## Search among crystals of two elements for a crystal with a given maximum zone-centre phonon frequency without LO shift

Using the unnamed code with HSE06, I determine which of 10 crystals of two elements has a maximum zone-centre phonon frequency without LO shift of 224.5 cm⁻¹, to within 10.0 cm⁻¹, by calculating one candidate after another. Earlier calculations give the following volume per atom for the candidates.

| candidate | structure | volume per atom (Å³) |
|---|---|---|
| Fe3As | P6_3/mmc | 13.1 |
| MoSi2 | Cmcm | 13.4 |
| NbMo3 | Fm-3m | 15.9 |
| In2Ir | I4/mcm | 20.2 |
| In2Co | P4/mmm | 19.0 |
| Al7Ag | Cmmm | 16.5 |
| ZrC | rock salt | 12.9 |
| TaC | WC type | 11.4 |
| CaC2 | C2/m | 16.2 |
| Cu3As | ReO3 type | 24.2 |

I guide the choice by a trend seen in earlier results for crystals of two elements: those with a larger volume per atom mostly have a lower maximum zone-centre phonon frequency without LO shift.

The first candidate is NbMo3, which gives 259.5 cm⁻¹. Too high. The next candidate has a larger volume per atom: Al7Ag (16.5 Å³). The result is 315.2 cm⁻¹. The result for Al7Ag moved away from the target, against the rule of thumb. The volume per atom is clearly not all that counts. I continue the search. Since the result exceeds the target, I choose In2Co, with a larger volume per atom of 19.0 Å³. It yields 228.5 cm⁻¹. This crystal is the one I was looking for, so the search ends here.